Calculations with PBE+D3(BJ) in VASP are used to find the pressure at which WMoO4 (Cm) has a change in volume per atom of -3.48 %, within 0.20 %. Calculations can be performed at 1, 2, 3 and 4 GPa only.

A first calculation at 1 GPa gives -1.74 %. With the first run at an end of the range and its value too high, only one direction is left to explore. The workflow continues with 3 GPa: -4.20 %. Drawing a straight line through the last two results puts the target near 2.4 GPa. The next run uses 2 GPa and gives -3.08 %. Between 2 GPa and 3 GPa the result passes the target of -3.48 %, but both values stay outside the tolerance and no further setting is available. The best result is -3.08 %, at 2 GPa. A straight line through the two results reaches the target at about 2.4 GPa.